For Ge8Te3Se4S (Pm), the question was at which strain along [010] under uniaxial stress its volume per atom would equal 25.110 Å³, within 0.020 Å³. It was answered with rev-vdW-DF2 calculations run in VASP. The calculations could be set up only at the following settings: 0, +1.5, +3 and +4.5 %.

The first run, at +4.5 %, gave 25.341 Å³. The value so far was too high. Since stretching a crystal usually gives it more volume, the next run used +1.5 %, which gave 25.120 Å³. That value was close enough to 25.110 Å³, and the search stopped there, having taken two runs.